At which biaxial strain in its plane does the minimum direct gap of WMoSe4 (single layer) reach 1.48 eV, within 0.02 eV? Calculations with LDA in PySCF answer the question. Structural relaxation was done beforehand with PBE, a different method from that of the calculations themselves. Calculations are available only at 0, +1, +2 and +4 %.

The calculation at +4 %, the first in the series, gives 1.16 eV. The search began at the end of the range of settings, where the result came out too low. This leaves settings on one side only. With +1 % the calculation gives 1.41 eV. By a linear estimate from the last two runs, the target lies at about +0.2 %. The closest setting that can be used is 0 %, and it gives 1.49 eV. The target is reached within the tolerance, and the search finishes here.